At what pressure does the change in volume per atom of WCS (C2/m) reach -2.973 %, within 0.100 %? Calculations with r2SCAN in VASP are used to answer this. Runs can be performed only at 2.5, 5, 7.5 and 10 GPa.

The initial run is made at 5 GPa and gives -2.017 %. This is too high, and a single run cannot show which way to move, so a second run is made at 2.5 GPa. It gives -1.044 %. The straight line through the two most recent results meets the target at about 7.5 GPa. The nearest possible setting is 7.5 GPa, and it gives -2.933 %. This falls within the tolerance of the target, so the search ends.